The question here is at which pressure the density of CdPbSeS (R3m) reaches 7.592 g/cm³, within 0.020 g/cm³. Calculations with revPBE+D3(BJ) in Quantum ESPRESSO answer it. Since the calculations can only be done at 0, 1, 2 and 4 GPa, the question really comes down to which of these settings gets closest.

The first run, at 0 GPa, gives 7.487 g/cm³.

The current result is too low, and pressure raises the density. Putting those two together, the next setting to try was 1 GPa. It gave 7.600 g/cm³.

This is close enough to the target of 7.592 g/cm³, and the search ends after two runs.

By interpolation between the runs, the setting for exactly 7.592 g/cm³ is about 0.93 GPa.